Adjusting share of O replaced by N to reach a chosen lattice parameter a in CaRhO3 (Cmcm)

The lattice parameter a of CaRhO3 (Cmcm) should come to 3.127 Å (tolerance 0.001 Å). The share of O replaced by N is varied, and each setting is calculated with r2SCAN in VASP. Runs can be done only at 0, 5.56, 8.33 and 16.67 %.

The first setting tried is 0 %, which gives 3.114 Å. Too low on the first run, which already used an extreme setting. The remaining choices all lie on one side. Trying 5.56 %: 3.117 Å. Moving further in the same direction, to 16.67 %, gives 3.126 Å. This meets the target of 3.127 Å. Search ends.